Selecting from crystals that contain silicon by effective hole mass

This record asks which of 13 crystals that contain silicon has an effective hole mass of 2.6 mₑ, to within 0.1 mₑ. The effective hole mass is calculated for one candidate at a time with rev-vdW-DF2 in VASP 6.6.1. Earlier calculations give the following values of minimum direct gap for the candidates:

```
candidate        structure  minimum direct gap (eV)
WSiAs2O8                Pm                      2.2
SiBr4               P2_1/c                      3.9
WSiSb2O8                Pm                      2.2
SiH5CBrN2Cl2          Pmm2                      1.3
SiGeP2                 R3m                      1.5
Si3GeO8              I-42m                      4.0
SiCO4                 Cmmm                      2.1
Si3H                 P-3m1                      1.4
HfPtSi        half-Heusler                      2.1
SiAs2TeO8               Pm                      2.0
GeSiO3                 R-3                      3.7
SiP                 Cmc2_1                      1.3
SiGe3O8               C2/m                      2.1
```

The choice was guided by earlier results for crystals that contain silicon: where the minimum direct gap is larger, the effective hole mass is mostly larger as well.

SiAs2TeO8 is calculated first and gives 0.8 mₑ. As the result falls short of the target, the next candidate has a larger minimum direct gap. Si3GeO8 (4.0 eV) yields 2.6 mₑ. As this is close enough to the target of 2.6 mₑ, no further crystals were examined.